At what strain along [001] under uniaxial stress is the density of Ta2NbAl9 (Fmmm) equal to 6.00 g/cm³, within 0.01 g/cm³? PBE calculations in GPAW give the answer. The available settings are -0.8, 0, +0.8 and +1.6 %, and no others can be run.

The search starts at −0.8 %, with a result of 6.07 g/cm³. So far the result is too high. Because stretching a crystal usually lowers its density, the search moves to 0 %, which gives 6.04 g/cm³. A straight line through the last two runs reaches the target at about +1.07 %. The nearest available setting is +0.8 %, which gives 6.00 g/cm³. The result lies within the tolerance, so no further run is needed.

The runs, in the order in which they were carried out, are as follows.

| strain (%) | density (g/cm³) |
|---|---|
| −0.8 | 6.07 |
| 0 | 6.04 |
| 0.8 | 6.00 |